This search looks for the strain along the line at right angles to a shortest lattice vector under uniaxial stress at which the mean nearest-neighbour distance of TaWSe2S2 (single layer) equals 2.468 Å, with a tolerance of 0.001 Å. The calculations are done with r2SCAN in VASP. Runs can be performed at -1.6, -0.8, 0, +0.8 and +1.6 % and at no other settings.

At 0 %, the starting point, the result is 2.465 Å. The current result is too low, and stretching a crystal usually moves its atoms apart. This points to +1.6 % as the next setting. The run there gives 2.471 Å. By a linear estimate from the two most recent runs, the target lies at about +0.80 %. At +0.8 %, the nearest available setting, the result is 2.468 Å. This is within the tolerance, and the search ends.